At which pressure does the volume per atom of LaCeRu4 (F-43m) come to 17.334 Å³? The answer is found by calculations with MACE-MPA-0 in MACE 0.3.16. A deviation of up to 0.070 Å³ is accepted. Runs are possible only at the following settings: 0, 4, 8, 12 and 16 GPa.

The starting setting is 0 GPa. The calculated value there is 18.428 Å³. The current value is too high. It is known that pressure lowers the volume per atom. The search therefore moves to 4 GPa, which gives 17.996 Å³. Fitting a straight line to the last two runs gives an estimate of 10.1 GPa. The run is made at 12 GPa, the nearest available setting. The result is 17.288 Å³. This value lies within the tolerance. The search is complete after three runs.